Target: a mean nearest-neighbour distance of 2.064 Å for TiN (WC type), to within 0.003 Å, by varying the thickness of a film with (11-20) faces. Calculations were done with PET-OMat-S in UPET. Calculations can only be run at the following settings: 5.7, 7.2, 8.6 and 10.1 Å.

A first calculation at 8.6 Å yields 2.049 Å. This falls short of the target. To find the direction, a second run at 5.7 Å was needed, and it gives 1.999 Å. The result moved away from the target, so the next run is at 10.1 Å, in the opposite direction, giving 2.063 Å. That meets the tolerance, and the search finishes after three runs.